At which pressure does the volume per atom of HfV4C3 (P6_3/mmc) come to 11.122 Å³, within 0.020 Å³? This question is answered here with r2SCAN calculations in GPAW 26.7.0. Only the settings 0, 2.5, 5 and 7.5 GPa were available for the runs.

The search begins at 0 GPa, where the result is 11.245 Å³. It is known that pressure lowers the volume per atom. As the current value was too high, this pointed towards 5 GPa, and that run returned 11.003 Å³.

The last two runs give a straight line that meets the target at roughly 2.5 GPa, and the run at the closest available setting, 2.5 GPa, gives 11.120 Å³. That is within the tolerance, so this run concluded the search.